Search for the biaxial strain in the (0001) plane that gives SiGe3O8 (R-3) a target density

At which biaxial strain in the (0001) plane does SiGe3O8 (R-3) have a density of 6.10 g/cm³? A deviation of up to 0.02 g/cm³ is accepted. The search uses PBEsol calculations run in VASP. No runs can be made at settings other than -1.2, 0, +1.2 and +2.4 %.

The first setting is 0 %. It yields 6.19 g/cm³.
The current value is too high. It is known that stretching a crystal usually lowers its density. The next setting is chosen on that basis. The run uses +1.2 %. It gives 6.09 g/cm³.
This lies within the tolerance. The search ends after two runs.